Setting the pressure to reach a wanted density for MgCdSnO3 (P4mm)

The task: find the pressure at which MgCdSnO3 (P4mm) has a density of 6.141 g/cm³, give or take 0.030 g/cm³. Each trial is a PBE+D3(BJ) calculation run in VASP. Keep in mind that results can be obtained for 0, 2, 4 and 6 GPa only, so those are the settings we can check.

Run one is at 0 GPa and yields 5.945 g/cm³. The value so far is too low. Since pressure raises the density, the next setting should be 2 GPa. It gives 6.147 g/cm³.

That is within the tolerance of the target, so no further runs are needed. If we interpolate between the runs, the value 6.141 g/cm³ itself lies at about 1.94 GPa.